At which share of Zr replaced by Hf does ZrN (rock salt) reach a longitudinal speed of sound of 6.9 km/s, within 0.1 km/s? We answer that by running PET-OMat-S calculations in UPET 0.3.1. Keep in mind that the choices are 0, 25, 50, 75 and 100 %. We can't do a run at any other setting.

Our first run is at 0 %, and it comes out at 7.6 km/s.

Too high on the first try, and that was at the end of the range, so there is nothing further in that direction. We go to 25 %, which comes out at 6.9 km/s. We can stop here. At 25 % the value is 6.9 km/s, which meets the target of 6.9 km/s, after two runs.